Searching crystals that contain aluminium for a given band gap

Let's find a crystal among 13 crystals that contain aluminium whose band gap is 2.28 eV, within 0.10 eV. We run SIESTA with LDA on one candidate at a time. These calculations use structures that were relaxed with a different method, PBEsol.

The mean atomic mass is known for each crystal on the list:

| candidate | mean atomic mass (u) |
|---|---|
| AlAuO2 (R-3m) | 63.99 |
| Al4NiAg2Ir (Pmm2) | 71.82 |
| AlGaO3 (R-3c) | 28.94 |
| Al5GaSb6 (Pm) | 77.93 |
| TiTaAl2 (Amm2) | 70.70 |
| AlGaIn2O6 (P-6m2) | 42.23 |
| YAl2GaO6 (R32) | 30.86 |
| AlMo3 (Pm-3n) | 78.71 |
| AlCuSe2 (I-42d) | 62.12 |
| TiAl3 (I4/mmm) | 32.20 |
| Al2RhIr (P3m1) | 87.27 |
| AlGa4InAs6 (Cm) | 72.52 |
| AlGa5N6 (P3m1) | 38.30 |

Earlier results for crystals that contain aluminium show that those with a higher mean atomic mass mostly have a smaller band gap, and we use this to guide the choice. Starting with AlMo3, the band gap is 0.00 eV. As the result falls short of the target, AlGa5N6, with a lower mean atomic mass of 38.30 u, is calculated next and gives 2.29 eV. That matches the target of 2.28 eV, and we can stop after two runs.